The target is a mean nearest-neighbour distance of 2.32 Å, within 0.02 Å. The candidates are 13 crystals that contain selenium. They are calculated one after the other with LDA in SIESTA. The mean atomic mass is known for every candidate. It is given below:

```
candidate    structure  mean atomic mass (u)
TaMoSe4          P-6m2                 98.80
HfPtSe3S            Pm                107.09
Cd3Te2Se         P-3m1                111.90
LiAlSe2          I-42d                 47.97
AgMoP2Se6           C2                 73.96
Zn3Cd3Te5Se       P3m1                104.20
Mo2Se3S           P3m1                 76.81
NbBiSe4         Pmn2_1                102.96
CaSn2PbSe6      P4/mmm                 95.85
Pb2SeS            C2/m                131.36
GaBiTeSe2          R3m                112.85
WMoSe2S2         P-6m2                 83.64
Mo4Te5SeS2        P3m1                 97.07
```

Among crystals that contain selenium, those with a higher mean atomic mass mostly have a larger mean nearest-neighbour distance. We use this trend to choose the next candidate. First comes TaMoSe4. The calculated mean nearest-neighbour distance is 2.55 Å. Above target. We move to a lower mean atomic mass and calculate AgMoP2Se6, at 73.96 u. This gives 2.33 Å. This crystal meets the target. No further candidates are needed.